We search for the pressure that brings the mean nearest-neighbour distance of WSeS (R3m) to 2.438 Å within 0.001 Å, using PET-MAD-S 1.6+D3(BJ) in UPET 0.3.1. We can run calculations only at 0, 1, 2 and 3 GPa.

The search begins at 0 GPa, which gives 2.449 Å. The current result is too high, and pressure usually brings the atoms closer together. The search therefore tries 2 GPa next and obtains 2.442 Å. The straight line through the two latest runs hits the target at about 3.1 GPa. We take 3 GPa, the nearest setting, and obtain 2.438 Å. This lies within the tolerance around the target of 2.438 Å, so the search stops after three runs.